Among 13 crystals that contain oxygen, one with a volume per atom of 14.9 Å³, within 0.3 Å³, is sought. The volume per atom is obtained with PET-OMAD-S in UPET, one candidate per run. The following table gives the known mean atomic mass of each candidate.

| candidate | mean atomic mass (u) |
|---|---|
| Sr6TiO8 (Fm-3m) | 46.8 |
| MgWH2O5 (P-1) | 32.2 |
| HfSiGe2N4O2 (P1) | 44.0 |
| TiRuW2O8 (Pm) | 53.7 |
| Ba3Ta2O8 (R-3m) | 69.4 |
| Mg2Pd3O8 (P6_3mc) | 38.1 |
| LiNO3 (R-3c) | 13.8 |
| ScGaO3 (Cm) | 32.5 |
| ZrHfGe2O8 (P422) | 45.2 |
| Zn2AgBiO4 (Pmc2_1) | 64.0 |
| LuScAl2O6 (Pmma) | 37.0 |
| LiTa2HO6 (R3) | 46.6 |
| Ag2O (antifluorite) | 77.2 |

Earlier results for crystals that contain oxygen show that those with a higher mean atomic mass mostly have a larger volume per atom. This guides the choice of the next candidate.

Starting with LiTa2HO6, the result is 9.5 Å³. Since the value is below the target, a crystal with a higher mean atomic mass is chosen next. This is Ag2O (77.2 u), which gives 14.9 Å³. This is within the tolerance. The search ends after two runs with this crystal.